## Matching a target formation energy within a set of crystals of space group R3

Calculations with PBE in GPAW, performed for one candidate at a time, were used to find which of 15 crystals of space group R3 has a formation energy of −0.58 eV/atom, within 0.10 eV/atom. As a starting point, the following table gives the volume per atom of each candidate from earlier calculations.

| candidate | volume per atom (Å³) |
|---|---|
| BaAl2SnO6 | 11.7 |
| LaTaPb2O6 | 16.2 |
| MgSn2PbO6 | 13.3 |
| Hf2FeCuO6 | 12.0 |
| CdCuGe2O6 | 11.0 |
| Ta3V3GaGe | 15.7 |
| Ti2MnZnO6 | 10.8 |
| Sc2AlInO6 | 11.4 |
| MnSnS3 | 21.1 |
| ScFeBi2O6 | 13.6 |
| Al2GaInSe6 | 22.7 |
| AlIn6Sb7 | 35.1 |
| In3BiO6 | 14.0 |
| ScIn3O6 | 12.9 |
| Sc3InO6 | 12.2 |

For crystals of space group R3, earlier results indicate that the formation energy is mostly higher where the volume per atom is larger. This served as a guide in the search.

1. With Sc3InO6 as the first candidate, the formation energy is −3.01 eV/atom.
2. With the value below the target, we turned to Al2GaInSe6, whose volume per atom is larger at 22.7 Å³, giving −0.60 eV/atom.

Accordingly, this is the crystal being sought, found after two runs.